For TiSi (Cmmm), the question is what biaxial strain in the (001) plane gives a density of 4.648 g/cm³, within 0.010 g/cm³. Runs at different settings were calculated in CP2K with LDA. No settings other than -1.5, 0, +1.5 and +3 % can be used in the calculations.

Starting at 0 %, the calculated value is 4.572 g/cm³.

At this stage the value is too low. Since stretching a crystal usually lowers its density, the search moved to -1.5 %, and the calculation there gave 4.651 g/cm³. This is within the tolerance of the target, so the search ends here.